We want to find the share of Co replaced by Pd at which Co (hcp) has a net spin moment per atom of 0.8 μB, to within 0.1 μB, using r2SCAN in VASP. Runs are only possible at the following settings: 0, 37.5, 50 and 75 %.

A first run at 0 % comes out at 1.8 μB. The first run used the setting at the very end of the range, and its result came out too high. That leaves only the settings on one side of it, so the next run used 50 %, which gave 1.2 μB.

A linear estimate based on the last two runs suggests about 83 %, so the next run is at 75 %, which comes out at 0.8 μB. The result is within the tolerance, which completes the search after three runs.